**Finding the number of layers that gives SnSe (Pnma) a chosen electron affinity**

For SnSe (Pnma), we look for the number of layers at which the electron affinity comes to 3.809 eV, within 0.020 eV. Each run is a calculation with rev-vdW-DF2 in VASP 6.6.1. Calculations are available only at the following settings: 1, 2, 3 and 4 layers.

The first run, at 2 layers, gives 3.736 eV. This is too low, and a single run does not show which way to go. So a second run is made at 1 layer. It gives 3.556 eV. Since the last step went the wrong way, we switch to the other side. At 4 layers the result is 3.872 eV. Since the target falls between the values at 2 layers and 4 layers, we try 3 layers, which lies between them, and obtain 3.799 eV. This is within the tolerance of the target, so the search ends here.

To summarize, the table that follows gives each run in turn, in the order in which they were made.

\begin{tabular}{lr}
\hline
layers & electron affinity (eV) \\
\hline
2 & 3.736 \\
1 & 3.556 \\
4 & 3.872 \\
3 & 3.799 \\
\hline
\end{tabular}